Target minimum direct gap of Ba2SrTi3O9 (Cm) and the corresponding biaxial strain in the (001) plane

Calculations with r2SCAN in GPAW 26.7.0 were used to find the biaxial strain in the (001) plane at which Ba2SrTi3O9 (Cm) attains a minimum direct gap of 2.664 eV, within 0.009 eV. No settings other than -1, -0.5, 0, +0.5 and +1 % can be used in the calculations.

The first run, at 0 %, gave 2.794 eV. As the value was too high and the direction of change was not yet known, a second run was made at -0.5 %. It gave 2.747 eV.

A straight line through the last two runs reaches the target at about -1.38 %. The nearest available setting, -1 %, gave 2.663 eV. The value agrees with the target of 2.664 eV within the tolerance, and the search was therefore stopped after three runs.